### The band gap of crystals of space group P3m1 that contain phosphorus and the search for a specified value

The question addressed is which of 16 crystals of space group P3m1 that contain phosphorus reaches a band gap of 1.788 eV, within 0.070 eV. The band gap is obtained candidate by candidate from G0W0@PBE calculations in VASP 6.6.1. The crystal structures used in these calculations had previously been relaxed with PBEsol. The candidates are listed below together with their mean atomic mass, which is known beforehand.

| candidate | mean atomic mass (u) |
|---|---|
| Al2BP3 | 26 |
| CaMg2BiP | 66 |
| RbAu3PI | 139 |
| LaAlAsP | 68 |
| AlBSbP | 48 |
| Al2B2PN3 | 19 |
| ScAlP2 | 33 |
| AlGa2P3 | 43 |
| Al4AsP3 | 34 |
| Al3As2P | 44 |
| Al3AsP2 | 36 |
| Al6AsP5 | 33 |
| In2AsP | 84 |
| Al4GaInP6 | 40 |
| Al2SbP | 52 |
| Al2AsP | 40 |

Since earlier results for crystals of space group P3m1 that contain phosphorus show a smaller band gap mostly where the mean atomic mass is higher, the candidates are chosen with this in view.

1. The search begins with Al2SbP, which gives 1.026 eV.
2. This is too low, so a crystal with a lower mean atomic mass is taken next. The choice is Al2B2PN3, with a mean atomic mass of 19 u, and it gives 1.816 eV.

Accordingly, this is the crystal sought, and the search is concluded.